## Finding the share of Ga replaced by Al at which Ga3Tl3TeSe5 (Cm) reaches a target mean nearest-neighbour distance

For Ga3Tl3TeSe5 (Cm), which share of Ga replaced by Al brings the mean nearest-neighbour distance to 2.5018 Å, within 0.0010 Å? We calculate it with r2SCAN+D4, using the unnamed plane-wave code. The settings we can actually compute are 0, 33.3, 66.7 and 100 %, and no others.

The first calculation is at 66.7 %, and it gives 2.5052 Å. This is above the target, and one run is not enough to know which way to move. At 100 % the result is 2.4997 Å. So the search ends without a match. 66.7 % and 100 % are adjacent settings that bracket 2.5018 Å, but neither is close enough. Of the two, 100 % is closer, giving 2.4997 Å. A linear estimate puts the crossing at about 87 %.